## A search for a target volume per atom of WMoSn2Se8 (Imm2) by adjusting the strain along [001] under uniaxial stress

The aim is to find the strain along [001] under uniaxial stress at which the volume per atom of WMoSn2Se8 (Imm2) reaches 23.437 Å³, within 0.030 Å³. Calculations with r2SCAN+rVV10 in VASP are used to answer this. At settings other than -2.4, -1.2, 0 and +2.4 %, no runs could be done.

Starting at 0 % gives a value of 23.177 Å³. Up to this point the value was too low. It is known that stretching a crystal usually gives it more volume, so the search moved to +2.4 % and obtained 23.434 Å³. This is within the tolerance, so the search ended after two runs.